Tuning the Grüneisen parameter of ZnO (zinc blende) through the share of Zn replaced by Mg

The aim here is to find the share of Zn replaced by Mg at which ZnO (zinc blende) has a Grüneisen parameter of 0.592, to within 0.010, using PBEsol in VASP. The calculations are limited to a fixed set of settings, namely 0, 25, 50, 75 and 100 %.

The first run, at 75 %, gives 0.715. The result lies above the target. To learn which way to go, we add a run at 25 %, which gives 0.593. That is within the tolerance, so the search stops here.